### Finding a target minimum direct gap among crystals that contain potassium

Among 11 crystals that contain potassium, we look for a minimum direct gap of 1.804 eV, within 0.200 eV. Calculations with HSE06@PBE in GPAW 26.7.0 test the candidates one after another. All structures come from an earlier relaxation with PBEsol.

Known beforehand is the mean atomic mass of each candidate:

```
candidate,structure,mean atomic mass (u)
KHSO4,P2_1/c,19.5
KSr2AsI2,P-6m2,90.5
KCNO,Pbcm,20.3
K4SnO4,P-43m,37.7
K2ZnO2,Immm,35.1
K3IBr2,P-6m2,67.3
KMgP,P4/nmm,31.5
Cs3KIBrCl2,P4/mmm,89.4
K2CaC2O6,R-3m,21.7
KN3,P4/mmm,20.3
K2Li2I2O,I4/mmm,51.7
```

A rule from earlier results applies to crystals that contain potassium. Those with a higher mean atomic mass mostly have a smaller minimum direct gap. So the mean atomic mass guides the choice.

We start with Cs3KIBrCl2. The result is 5.120 eV.

The value is above the target. Next is KSr2AsI2, with a higher mean atomic mass of 90.5 u. It gives 1.694 eV.

The result matches 1.804 eV within the tolerance. The search among the crystals stops here.